# Screening crystals that contain zinc by minimum optical phonon frequency

Target: a minimum optical phonon frequency of 56 cm⁻¹, within 4 cm⁻¹. The candidates are 10 crystals that contain zinc. We run PBEsol calculations in Quantum ESPRESSO, one crystal after another. We already have bulk moduli for all candidates from earlier calculations. They are listed below.

| candidate | bulk modulus (GPa) |
|---|---|
| TiZnCu2 (Heusler) | 152 |
| ZnAlCo (half-Heusler) | 121 |
| ScZnInO4 (R3m) | 155 |
| ZnAlAsS (R3m) | 73 |
| ZnCdO2 (P-4m2) | 126 |
| ZnCd2Te3 (I-4m2) | 45 |
| ZnSiN2 (P3m1) | 186 |
| Sr2ZnN2 (I4/mmm) | 73 |
| SrZnAsF (P4/nmm) | 60 |
| MgZnAg2 (Heusler) | 93 |

In earlier results for crystals that contain zinc, candidates whose bulk modulus is higher mostly have a minimum optical phonon frequency that is higher. We rely on this when choosing.

The search begins with ZnSiN2, which gives 163 cm⁻¹.

Since the value is too high, we look for a lower bulk modulus. MgZnAg2 has 93 GPa. It gives 101 cm⁻¹.

Above target. The next choice is SrZnAsF, with a lower bulk modulus of 60 GPa. Its result is 75 cm⁻¹.

This is too high. So we pick a crystal with a lower bulk modulus: ZnCd2Te3, at 45 GPa. It gives 34 cm⁻¹.

The bulk modulus range left open by the search is 45 GPa to 60 GPa. This range follows from the results so far and the rule used to pick candidates. There are no untried candidates inside it. The search therefore ends here, after four runs. Of the crystals tried, SrZnAsF came closest with 75 cm⁻¹.